At what share of V replaced by Mo does the lattice parameter a of V3Ge (Pm-3n) come to 4.741 Å, within 0.002 Å? Calculations with r2SCAN in VASP provide the answer. Only a fixed set of settings could be run, namely 0, 4.17, 8.33 and 16.67 %.

I began at 8.33 %, which gave 4.757 Å. The value was too high. Since one run alone does not indicate the direction, a second run followed at 16.67 %, giving 4.773 Å. The change went the wrong way. A run at 0 %, in the opposite direction, gave 4.740 Å. This falls within the tolerance, and the search was complete.